Our target is an ionisation energy of 4.46 eV, within 0.05 eV, among 11 films with (11-20) faces. Candidates are calculated one at a time with RPBE in GPAW 26.7.0. Structural relaxation was carried out separately, with PBE, ahead of these calculations. Each candidate's band gap is already available from earlier calculations, and we list these values here.

```
candidate         crystal structure                    film  band gap (eV)
TiSiC2(11-20)                  P3m1                   4.9 Å          0.416
HgCdSe2(11-20)                 P3m1                   4.4 Å          1.776
AlIn2AsP2(11-20)               P3m1                   6.2 Å          0.725
InCuSeS(11-20)                  R3m                   8.0 Å          0.355
Ga2AsN(11-20)                  P3m1                   5.4 Å          0.579
SiGeSn2(11-20)                  R3m         4.3 Å, H-capped          1.820
Pb2TeSe(11-20)                 R-3m                   4.5 Å          1.413
Ge(11-20)                  P6_3/mmc         4.1 Å, H-capped          2.845
ZnBeSe2(11-20)                 P3m1                   7.7 Å          2.818
InN(11-20)                        –  7 Å, In at the surface          0.600
GaAlSb2(11-20)                 P3m1                  11.0 Å          0.991
```

Earlier work on films with (11-20) faces shows that their band gap and ionisation energy mostly rise together: a larger band gap tends to mean a higher ionisation energy. This informs our choice. Calculating InN(11-20) first, we find an ionisation energy of 5.22 eV. The value lies above the target, so we move to InCuSeS(11-20), whose smaller band gap of 0.355 eV should help. It gives 4.44 eV. This meets the target of 4.46 eV within the tolerance, so the search ends with this crystal.